# On the choice of strain along [001] under uniaxial stress that gives AlGaInSb3 (Imm2) a desired volume per atom

This section follows a search for the strain along [001] under uniaxial stress that gives AlGaInSb3 (Imm2) a volume per atom of 30.690 Å³, within 0.010 Å³, the volume per atom being calculated with PBEsol in the unnamed code. The calculations, however, can be carried out only at the settings -1, -0.5, 0, +0.5 and +1 %, and the answer must therefore be sought among these values.

The first run, at +0.5 %, gives 30.740 Å³. It is known that stretching a crystal usually gives it more volume. With the current value too high, this fixes the side on which the search must continue, and the run with 0 % returned 30.689 Å³. This lies within the tolerance, and the search ends here.